Using PBEsol in the unnamed code, we calculate the ionisation energy of 12 films with (10-10) faces one by one until one reaches 4.970 eV, within 0.090 eV.

Earlier calculations give the band gap for every candidate, as listed below.

```
candidate           crystal structure    film  band gap (eV)
CdO(10-10)                   wurtzite  15.7 Å          0.166
AlInCu2O4(10-10)                P-3m1  13.3 Å          0.413
In6SbAs2P3(10-10)                P31m   6.4 Å          0.854
Mg3Zn2CdO6(10-10)                P31m  10.0 Å          1.758
AcN(10-10)                   wurtzite   3.7 Å          0.234
Al2Ga3InSb6(10-10)               P31m   6.6 Å          0.491
AlP(10-10)                   wurtzite  16.7 Å          1.723
Zn6As3BrCl2(10-10)               P31m   6.2 Å          1.447
AlInO3(10-10)                P6_3/mmc   5.6 Å          1.576
MgCd5SeS5(10-10)                 P31m  18.6 Å          1.604
Mg2SnS3(10-10)                  P-3m1  16.4 Å          0.755
Mg2Zn3CdO6(10-10)                P31m  14.9 Å          1.425
```

Earlier data on films with (10-10) faces show a tendency that helps here. Those with a larger band gap mostly also have a higher ionisation energy, and the next candidate is chosen accordingly.

The search starts with Mg2Zn3CdO6(10-10), which gives 5.739 eV.

Since the result lies above the target, we turn to a crystal with a smaller band gap. This is In6SbAs2P3(10-10), at 0.854 eV, and it gives 5.200 eV.

A straight line through the last two results puts the target at a band gap of about 0.610 eV. Of the candidates left, Al2Ga3InSb6(10-10) comes nearest (0.491 eV), and it gives 5.002 eV.

With this result the search is complete, and this is the crystal that was looked for.